Among 10 crystals that contain mercury, one with a maximum zone-centre phonon frequency without LO shift of 95.32 cm⁻¹ (tolerance 10.00 cm⁻¹) is wanted. Candidates are calculated singly with PBEsol in VASP 6.6.1. The mean nearest-neighbour distance of each candidate is known from earlier calculations:

```
candidate              mean nearest-neighbour distance (Å)
ZnHgO2 (P-4m2)                                        2.05
ZrHgS3 (R-3c)                                         2.49
MgCdHgTe3 (Imm2)                                      2.80
GaHgSbSe (R3m)                                        2.56
Be5HgTe6 (Cm)                                         2.45
CdHgSb (half-Heusler)                                 2.96
Zn4HgS5 (R3m)                                         2.34
ZnHgS2 (P6_3mc)                                       2.38
ZnCdHgSe3 (Imm2)                                      2.55
SrHg2As2 (R-3m)                                       2.74
```

Earlier results for crystals that contain mercury show that those with a larger mean nearest-neighbour distance mostly have a lower maximum zone-centre phonon frequency without LO shift. This guides the choice of the next candidate.

1. The search begins with Be5HgTe6, whose maximum zone-centre phonon frequency without LO shift is 488.56 cm⁻¹.
2. The result is above the target. We move to a larger mean nearest-neighbour distance and try CdHgSb (2.96 Å), which gives 96.04 cm⁻¹.

This is the crystal the search was looking for.